Which of 14 crystals of four elements has an effective electron mass of 0.42 mₑ, within 0.02 mₑ? We calculate the effective electron mass for one candidate at a time with PBE+D3(BJ) in CP2K.

The table below shows the band gap of each candidate, as found in earlier calculations.

```
candidate           band gap (eV)
GaB5P2N4 (Amm2)               1.0
Cd6Te4SeS (P3)                0.4
AlPTe2S2 (C2)                 0.4
AlGaInP3 (Imm2)               1.5
MgInS2I (P2/m)                0.9
K2AlInTe4 (I-42m)             1.2
Cd2SeSO8 (Amm2)               2.0
AlGa2InAs4 (P-4m2)            0.3
Zn4Te2SeS (Pm)                0.3
ZnCdTeSe (P-4m2)              0.6
RbKSn2O3 (R-3m)               1.0
CsSbH2O4 (P2_1)               2.7
AlGaCu2O4 (P-3m1)             1.1
SrAl2B2S7 (R32)               2.4
```

Among crystals of four elements, those with a larger band gap mostly have a larger effective electron mass, according to earlier results. The search follows this.

The first calculation, for Cd6Te4SeS, gives an effective electron mass of 0.06 mₑ. The value is too low. Next comes AlGaInP3, whose band gap is larger, at 1.5 eV. It gives 0.15 mₑ. This lies below the target. We move to a larger band gap and pick SrAl2B2S7 (2.4 eV). It gives 1.02 mₑ. With a straight line through the last two results, we expect the target near a band gap of 1.8 eV. We take Cd2SeSO8 (2.0 eV) and get 0.41 mₑ. This crystal fits. No further candidate is needed.